**Locating a given surface energy among films with (10-11) faces**

The aim was to find which of 17 films with (10-11) faces had a surface energy of 1.591 J/m², within 0.070 J/m². The surface energy was calculated with SevenNet-0 in SevenNet for one candidate at a time. Earlier calculations had already provided the mean nearest-neighbour distance for each candidate, as shown below.

```json
[
  {"candidate": "CaMg2Sb2(10-11)", "crystal structure": "P-3m1", "film": "7.1 Å", "mean nearest-neighbour distance (Å)": 2.863},
  {"candidate": "MgSiO3(10-11)", "crystal structure": "R-3", "film": "7.9 Å", "mean nearest-neighbour distance (Å)": 1.782},
  {"candidate": "Bi(10-11)", "crystal structure": "R-3m", "film": "7.5 Å", "mean nearest-neighbour distance (Å)": 3.065},
  {"candidate": "TiO2(10-11)", "crystal structure": "P6_222", "film": "3.9 Å", "mean nearest-neighbour distance (Å)": 1.881},
  {"candidate": "CaZn2Sb2(10-11)", "crystal structure": "P-3m1", "film": "13.8 Å", "mean nearest-neighbour distance (Å)": 2.780},
  {"candidate": "ZrGe2O6(10-11)", "crystal structure": "P-31m", "film": "12.4 Å", "mean nearest-neighbour distance (Å)": 1.891},
  {"candidate": "VB2(10-11)", "crystal structure": "P6/mmm", "film": "15.6 Å", "mean nearest-neighbour distance (Å)": 1.897},
  {"candidate": "ZrB2(10-11)", "crystal structure": "P6/mmm", "film": "12.9 Å", "mean nearest-neighbour distance (Å)": 2.027},
  {"candidate": "Al2O3(10-11)", "crystal structure": "R-3c", "film": "4.0 Å", "mean nearest-neighbour distance (Å)": 1.741},
  {"candidate": "LaCu2(10-11)", "crystal structure": "P6/mmm", "film": "10.5 Å", "mean nearest-neighbour distance (Å)": 2.636},
  {"candidate": "Sc2O3(10-11)", "crystal structure": "P-3m1", "film": "10.3 Å", "mean nearest-neighbour distance (Å)": 2.002},
  {"candidate": "Rh(10-11)", "crystal structure": "hcp", "film": "6.2 Å", "mean nearest-neighbour distance (Å)": 2.597},
  {"candidate": "LaAl2Pb2(10-11)", "crystal structure": "P-3m1", "film": "3.6 Å", "mean nearest-neighbour distance (Å)": 2.914},
  {"candidate": "Gd2SeO2(10-11)", "crystal structure": "P-3m1", "film": "9.0 Å", "mean nearest-neighbour distance (Å)": 2.354},
  {"candidate": "TaN(10-11)", "crystal structure": "P-62m", "film": "9.7 Å", "mean nearest-neighbour distance (Å)": 2.056},
  {"candidate": "Al3Cu2(10-11)", "crystal structure": "R-3m", "film": "4.9 Å", "mean nearest-neighbour distance (Å)": 2.482},
  {"candidate": "BaCd2P2(10-11)", "crystal structure": "P-3m1", "film": "10.3 Å", "mean nearest-neighbour distance (Å)": 2.757}
]
```

The choice of candidates was guided by earlier results for films with (10-11) faces, in which the surface energy was mostly lower where the mean nearest-neighbour distance was larger.

Starting with ZrGe2O6(10-11), the calculation gave 0.956 J/m².

The value lay below the target, so the search moved to a smaller mean nearest-neighbour distance. For Al2O3(10-11), with 1.741 Å, the calculation gave 1.814 J/m².

By a linear estimate from the two latest results, the target corresponds to a mean nearest-neighbour distance of about 1.780 Å. The closest remaining candidate, MgSiO3(10-11) at 1.782 Å, yielded 1.578 J/m².

The crystal was therefore the one sought, and the search concluded.